**Biaxial strain in the (10-10) plane needed for a chosen mean nearest-neighbour distance in PtS2 (CdI2 type)**

Goal: find the biaxial strain in the (10-10) plane that gives PtS2 (CdI2 type) a mean nearest-neighbour distance of 2.432 Å, to within 0.001 Å. Each run is an rVV10 calculation in VASP. The available settings are 0, +1, +2 and +3 %. No other settings can be run.

Starting at 0 % yields 2.434 Å. The first run used an end setting and gave a value that was too high. Only settings on one side remain. The next is +2 %, which gives 2.429 Å. A straight line through the last two runs reaches the target near +0.8 %. The closest available setting is +1 %, which gives 2.432 Å. That matches 2.432 Å within the tolerance, and the search is done.